### On the dependence of the band gap of Li2MgSnS4 (Pc) on share of S replaced by Se

Calculations with r2SCAN, run in GPAW 26.7.0, are used to locate the share of S replaced by Se at which the band gap of Li2MgSnS4 (Pc) comes to 2.35 eV, with a tolerance of 0.03 eV. Calculations are available at 0, 12.5, 50, 75 and 100 % and at no other settings.

We begin at 75 %, where the calculation yields 2.49 eV. With only one value, and that one above the target, the direction of the next step is not yet known. A run at 50 % is therefore added, giving 2.65 eV. A linear estimate from the last two results puts the target near 97 %. The closest setting that can be used is 100 %, where the result is 2.37 eV. That is close enough to the target of 2.35 eV, so no further run is needed.